In this exercise, the effective hole mass of 8 crystals that contain gallium is calculated candidate by candidate with PBEsol+D3(BJ) in GPAW 26.7.0, until one is found at 0.31 mₑ within 0.01 mₑ. All structures entered the calculations in the form obtained from an earlier relaxation with r2SCAN. Earlier work has established the band gap of all candidates. The values are as follows.

```
candidate          band gap (eV)
AlGa2As2P (Cm)               1.3
Ga6In2SbAsP6 (P1)            0.6
Ga3InSbP3 (Cm)               0.4
AlGa5N6 (R3)                 2.3
Al4GaP5 (Imm2)               1.5
AlGa2In3P6 (Cm)              0.9
Al2Ga6AsP7 (P3m1)            1.2
Ga5As3P2 (Imm2)              1.0
```

Among crystals that contain gallium, a larger band gap has mostly gone together with a larger effective hole mass in earlier results. We use this tendency to choose among the candidates. We begin with AlGa5N6, for which the calculation gives 0.47 mₑ. Too high a value calls for a smaller band gap. The next candidate is Al4GaP5, at 1.5 eV, and it yields 0.31 mₑ. This meets the requirement, and the search is complete after two runs.